### Search over biaxial strain in the (001) plane for a wanted effective electron mass of SrHfTa2O8 (Cm)

The question was at which biaxial strain in the (001) plane the effective electron mass of SrHfTa2O8 (Cm) reaches 0.98 mₑ, within 0.01 mₑ. It was answered by calculations with PBE in CP2K 2026.2. Before these calculations, the structures were relaxed with PBEsol. Runs can only be carried out at the following settings: -1.5, -0.75, 0 and +1.5 %.

The first run, at 0 %, gave 1.05 mₑ.

Too high a value was obtained, and one run does not show which way to go. A second run at +1.5 % gave 1.20 mₑ.

A straight line through the last two runs reaches the target at about -0.70 %. The nearest available setting, -0.75 %, was run next and gave 0.98 mₑ.

At -0.75 %, the value of 0.98 mₑ meets the target. The search took three runs.